The target is a shear modulus of 94.0 GPa for Ni (fcc), within 2.0 GPa, and the variable to adjust is the share of Ni replaced by Al. Each run was a calculation with PBE in CP2K 2026.2. It should be said that runs could only be carried out at 0, 25, 75 and 100 %, and no intermediate settings were considered.

I started at 100 %, which gives 33.5 GPa. The first run used the setting at one end of the available range, and the value it gave was too low. This meant that only the settings on one side of it were left to try, so the next run used 25 %, which gave 88.6 GPa. Moving in the same direction but further, to 0 %, gives 93.6 GPa. This lies close enough to the target of 94.0 GPa, and the search was therefore stopped after three runs.